Using PET-OMat-S in UPET, we calculate the Young's modulus of 14 crystals that contain titanium one at a time until one reaches 167.73 GPa, within 8.00 GPa. The following table gives the formation energy of every candidate, as found in earlier calculations.

```
candidate	structure	formation energy (eV/atom)
Ti2V2Si4As3P	I4mm	-0.533
TiNbAsC	R3m	-0.693
Zr2TiN3	P2/m	-1.756
TiTa3Ru4	Cmmm	-0.427
TiMoCN	P4/mmm	-0.653
Hf2TiNiSi4	Pm	-0.531
TiTaCu2	P4/mmm	0.055
TiNbAl2Co4	P4/mmm	-0.526
TiWSi2	Pmc2_1	-0.393
Ti2NbSiC2	P-6m2	-0.775
TiMoSi2	Pmn2_1	-0.529
TiGa2Ag	Heusler	-0.081
Ti2VMoSi4	Pmm2	-0.386
Ti4Ni4PtSi2Ge	Pm	-0.704
```

For crystals that contain titanium, earlier results indicate that the formation energy and the Young's modulus mostly move in opposite directions, with a higher formation energy going with a lower Young's modulus. We let this guide the search.

Beginning with TiTa3Ru4, we find a Young's modulus of 210.65 GPa. The value is too high. A higher formation energy should help, so we take TiGa2Ag, whose formation energy is −0.081 eV/atom, and obtain 46.17 GPa. On a straight line through the last two points, the target corresponds to a formation energy of about −0.337 eV/atom. We therefore take Ti2VMoSi4, whose formation energy of −0.386 eV/atom is the closest left, and obtain 171.10 GPa. This is the crystal we were looking for, so the search ends here after three runs.